There are 9 crystals that contain hafnium. We need one with a mean nearest-neighbour distance of 2.22 Å within 0.01 Å. Each candidate is run separately with PET-MAD-S 1.6 in UPET. The mean atomic mass of each candidate is already known:

| candidate | mean atomic mass (u) |
|---|---|
| Hf3SnSe8 (C2/m) | 107 |
| Hf3Mo3C2N4 (P3m1) | 75 |
| HfTiNi2Sn2 (Pmn2_1) | 97 |
| Hf2TiN3 (Immm) | 74 |
| HfNF (P-1) | 70 |
| HfTiCN (R3m) | 63 |
| HfTi7Si8 (Pm) | 46 |
| ZrHf2TaNbN5 (Imm2) | 79 |
| HfC (NiAs type) | 95 |

Earlier results on crystals that contain hafnium are used here. In that group, the mean nearest-neighbour distance is mostly larger where the mean atomic mass is higher. Run 1 is HfC. The mean nearest-neighbour distance comes out at 2.37 Å. Too high, so we look for a lower mean atomic mass. ZrHf2TaNbN5 has 79 u. It gives 2.22 Å. This crystal fits the target 2.22 Å. The search ends here, after two runs.